## Selection among selenium vacancies by defect formation energy

This section searches 8 selenium vacancies for a defect formation energy of 1.863 eV within 0.070 eV, calculating one candidate at a time with rev-vdW-DF2 in CP2K.

The following table lists the candidates together with their maximum shift of a host atom, taken from earlier calculations.

```
candidate  crystal structure                                                                                defect  max. shift of a host atom (Å)
NbMoTeSe3               P3m1  Se vacancy (site 2 of 3), +0.8% biaxial strain in the (0001) plane, cell of 23 atoms                           0.26
Ge2Sb2Se5                  –                           Se vacancy (next to 3 Ge and 3 Sb), sheet, cell of 35 atoms                           0.28
WMoTe2Se2              P-6m2                                                          Se vacancy, cell of 23 atoms                           0.07
In2SeS                   R3m                                                          Se vacancy, cell of 27 atoms                           0.36
WMoSe3S                 P3m1                                            Se vacancy (site 3 of 3), cell of 23 atoms                           0.08
ZrPtTeSe3               P3m1                                            Se vacancy (site 2 of 3), cell of 23 atoms                           0.16
WMoSe4                 P-6m2                                           Se vacancy (next to 3 Mo), cell of 23 atoms                           0.06
HfWSe2S2                P3m1                                            Se vacancy (next to 3 W), cell of 23 atoms                           0.12
```

Earlier results for selenium vacancies show that those with a larger maximum shift of a host atom mostly have a lower defect formation energy. This guides the choice of the next candidate. The first candidate is the Se vacancy in HfWSe2S2, whose defect formation energy comes out as 3.727 eV. The value lies above the target. Choosing a larger maximum shift of a host atom, the next candidate is the Se vacancy in In2SeS at 0.36 Å, giving 1.917 eV. With this result the search among the crystals is complete, after two runs.